### Screening crystals with the rock-salt structure for a set Debye temperature

Which of 12 crystals with the rock-salt structure has a Debye temperature of 710 K, within 20 K? We calculate the Debye temperature with rev-vdW-DF2 in CP2K 2026.2, one candidate at a time. Earlier calculations give us a starting point: the mean nearest-neighbour distance of each candidate, shown in the table below.

```
candidate  mean nearest-neighbour distance (Å)
CsF                                       3.02
TaC                                       2.22
ZrC                                       2.34
CdS                                       2.75
CaO                                       2.41
CaTe                                      3.18
NaH                                       2.41
CdO                                       2.38
ScN                                       2.25
PbS                                       3.01
InSe                                      2.96
SrTe                                      3.34
```

Earlier results for crystals with the rock-salt structure show that those with a larger mean nearest-neighbour distance mostly have a lower Debye temperature. We use this to guide the choice among the candidates. The search opens with ScN, whose calculated Debye temperature is 893 K. We are too high, which points to a crystal with a larger mean nearest-neighbour distance. With 2.41 Å, CaO fits, and it gives 666 K. From a straight line through the previous two results, the target should sit at a mean nearest-neighbour distance near 2.38 Å. The best match left is CdO, whose mean nearest-neighbour distance is 2.38 Å, and it gives 343 K. Here the rule of thumb did not hold, since CdO moved the result away from the target. The mean nearest-neighbour distance is only part of the picture, and the search continues. We are too low, which points to a crystal with a smaller mean nearest-neighbour distance. With 2.34 Å, ZrC fits, and it gives 707 K. This is the crystal we were looking for.